Which strain along [0001] under uniaxial stress brings the uniaxial stress of Al2GaInO6 (R3) to -6.0 GPa? We accept results within 0.6 GPa. Each run is done with the unnamed code at the r2SCAN level. The list of possible settings is fixed: -2, -1, +1 and +2 %. Runs at other settings are not possible.

The first run, at +1 %, gives 3.1 GPa. The last result is too high. The relevant physics is that more stretching needs more tensile stress. -1 % lies on the side this suggests. Its result is -3.1 GPa. From a linear estimate, the target lies at about -1.9 %. We pick -2 %, the nearest available setting, and get -6.3 GPa. This matches -6.0 GPa within the tolerance. No further runs are needed.